The band gap of crystals of space group C2/m that contain nitrogen and a search for a target value

Which of 12 crystals of space group C2/m that contain nitrogen has a band gap of 0.43 eV, within 0.04 eV? We calculate the band gap with PBEsol in the unnamed code, one candidate at a time.

First, the formation energy of every candidate. Earlier calculations give these values:

```
candidate	formation energy (eV/atom)
LuCN	-0.57
Sc2AlIn2N5	-0.93
ZrHfTi2N4	-1.88
V3CN2	-0.97
Mg2TaN3	-1.21
Ti5NbN6	-1.80
YAlN2	-1.29
Zr3HfN4	-1.92
Sc4In3N7	-1.08
Y6AlGaN8	-1.46
Sc3AlN4	-1.81
Zr5HfN6	-1.93
```

Earlier results for crystals of space group C2/m that contain nitrogen show that those with a higher formation energy mostly have a larger band gap. We use this to guide the choice. Our first calculation is for Sc3AlN4. It gives 0.21 eV. Too low. The next candidate should have a higher formation energy. We choose Y6AlGaN8, whose formation energy is −1.46 eV/atom, and get 0.43 eV. The search is over after two runs: this crystal is the one we were looking for.